**A target volume per atom for Al3InP4 (P-43m): search over the strain along [001] under uniaxial stress**

For Al3InP4 (P-43m), a volume per atom of 22.583 Å³ is wanted, within 0.006 Å³. The strain along [001] under uniaxial stress that gives it is found from GFN1-xTB calculations in tblite. No settings other than -1, -0.5, 0, +0.5 and +1 % can be used for the runs.

At 0 %, a first value of 22.639 Å³ is obtained.

-0.5 % is chosen next. The reason is that the current value is too high and stretching a crystal usually gives it more volume. The run at -0.5 % gives 22.608 Å³.

A straight line through the last two runs reaches the target at about -0.90 %. The nearest available setting is -1 %. It gives 22.579 Å³.

With this, the tolerance is met after three runs. No further runs are made.

The table below lists each run from the text above. The order is that in which the runs were made.

```
strain (%)  volume per atom (Å³)
0                         22.639
-0.5                      22.608
-1                        22.579
```